# Selecting crystals of space group Pmm2 that contain nitrogen by Fermi velocity

For 8 crystals of space group Pmm2 that contain nitrogen, the question is which one has a Fermi velocity of 5.3 ×10⁵ m/s within 0.1 ×10⁵ m/s. Runs use PBE with FLEUR, one crystal at a time.

For every candidate the mean atomic mass is available beforehand:

| candidate | mean atomic mass (u) |
|---|---|
| TaWN2 | 98.2 |
| Hf2TeN | 124.6 |
| AlGaSbN | 58.1 |
| AlGaAsN | 46.4 |
| Hf2SN | 100.8 |
| GaSbAsN | 70.1 |
| WMoN2 | 77.0 |
| Hf2SeN | 112.5 |

In earlier results for crystals of space group Pmm2 that contain nitrogen, those whose mean atomic mass is higher mostly have a lower Fermi velocity. The selection follows this rule, restricted to crystals of space group Pmm2 that contain nitrogen.

The search begins with Hf2SN, whose Fermi velocity comes out at 3.6 ×10⁵ m/s.

The result falls short of the target. Next is AlGaSbN, whose mean atomic mass is lower at 58.1 u, and it gives 7.3 ×10⁵ m/s.

A straight line through the last two results puts the target at a mean atomic mass of about 81.2 u. WMoN2 comes nearest among those left (77.0 u) and gives 5.3 ×10⁵ m/s.

This matches the target of 5.3 ×10⁵ m/s within the tolerance, so the crystal is the one looked for.